We search among 10 crystals of two elements for one with a phonon-limited resistivity at 300 K of 26.1 μΩ cm. A difference of 0.5 μΩ cm is allowed. Each candidate is calculated in turn with r2SCAN in the unnamed plane-wave code. The table shows the Fermi velocity for each candidate. These values come from earlier calculations.

```json
[
  {"candidate": "SnAs (I4mm)", "mean Fermi velocity (×10⁵ m/s)": 14.0},
  {"candidate": "TaNb3 (Fm-3m)", "mean Fermi velocity (×10⁵ m/s)": 5.4},
  {"candidate": "WGe (WC type)", "mean Fermi velocity (×10⁵ m/s)": 5.1},
  {"candidate": "NbMo3 (Fm-3m)", "mean Fermi velocity (×10⁵ m/s)": 7.1},
  {"candidate": "AgAu3 (P-3m1)", "mean Fermi velocity (×10⁵ m/s)": 13.4},
  {"candidate": "TiAl (I4_1/amd)", "mean Fermi velocity (×10⁵ m/s)": 3.4},
  {"candidate": "VRe (CsCl type)", "mean Fermi velocity (×10⁵ m/s)": 5.3},
  {"candidate": "ScAg2 (I4/mmm)", "mean Fermi velocity (×10⁵ m/s)": 5.5},
  {"candidate": "RhRu3 (P-6m2)", "mean Fermi velocity (×10⁵ m/s)": 5.7},
  {"candidate": "Cu3Sn (I4/mmm)", "mean Fermi velocity (×10⁵ m/s)": 10.3}
]
```

The Fermi velocity helps us here. In earlier results for crystals of two elements, crystals with a higher Fermi velocity mostly had a lower phonon-limited resistivity at 300 K.

We start with TaNb3. The result is 18.2 μΩ cm. The result is too low. A crystal with a lower Fermi velocity should help. We choose TiAl, at 3.4 ×10⁵ m/s, and get 26.1 μΩ cm. It is within the tolerance, so the search ends with this crystal.